We search 8 crystals that contain nickel for one with a maximum zone-centre phonon frequency without LO shift of 285.27 cm⁻¹ to within 20.00 cm⁻¹. Candidates are calculated one after another using HISS in the unnamed code. Earlier calculations provide the volume per atom for every candidate. These values are collected below.

```
candidate,volume per atom (Å³)
CoNiO2 (R-3m),9.36
NiCuPd4Sn2 (Pmmm),15.02
NiSi2 (fluorite),12.75
CoNi (CsCl type),11.45
NiPt (CsCl type),12.66
Sr2NiCuAs2 (P-6m2),21.86
NiAgO2 (R-3m),11.40
NiSn (CsCl type),15.45
```

The choice of the next candidate follows a tendency seen in earlier results for crystals that contain nickel, where a larger volume per atom mostly goes with a lower maximum zone-centre phonon frequency without LO shift.

A first calculation for NiSn yields 129.55 cm⁻¹.

Since the result is too low, the next candidate should have a smaller volume per atom. We choose NiSi2, with 12.75 Å³, and obtain 346.70 cm⁻¹.

This is too high, so a crystal with a larger volume per atom comes next: NiCuPd4Sn2, whose volume per atom is 15.02 Å³. It gives 219.80 cm⁻¹.

For the wanted crystal, the guiding rule and the computed results point to a volume per atom in the range from 12.75 Å³ to 15.02 Å³. None of the candidates not yet tried lies within that range, and so the search stops after the three runs. The nearest value we obtained was 346.70 cm⁻¹, for NiSi2.